The question here is which biaxial strain in the (111) plane brings the density of Nb3Si (Pm-3n) to 8.207 g/cm³, within 0.020 g/cm³. I ran LDA in Quantum ESPRESSO to find it. The available runs cover -2.4, -1.2, 0, +1.2 and +2.4 % and nothing in between.

The run at 0 % comes out at 8.015 g/cm³. With the value too low, I used what is known from physics: stretching a crystal usually lowers its density. That pointed me to −1.2 %, and the run gave 8.113 g/cm³. The linear estimate from the last two points is −2.4 %. I take −2.4 % as the nearest available setting. It gives 8.213 g/cm³. That is within the tolerance, so I ended the search here after three runs.